**Setting the density of V2AuSbO7 (C2) through adjustment of the biaxial strain in the (001) plane**

This section determines, by PBEsol calculations in VASP 6.6.1, the biaxial strain in the (001) plane that brings the density of V2AuSbO7 (C2) to 5.56 g/cm³ with a tolerance of 0.02 g/cm³. The set of permitted settings is limited to -1.5, 0, +1.5 and +3 %, and any run must use one of these.

At +3 %, the starting point, the result is 5.21 g/cm³.

It is known that stretching a crystal usually lowers its density. With the present value too low, the search therefore moves to +1.5 %, which returns 5.32 g/cm³.

On a linear estimate from the two most recent runs, the target lies near -1.8 %. A run at -1.5 %, the nearest available setting, gives 5.56 g/cm³.

The target is reached to within tolerance, and the search ends.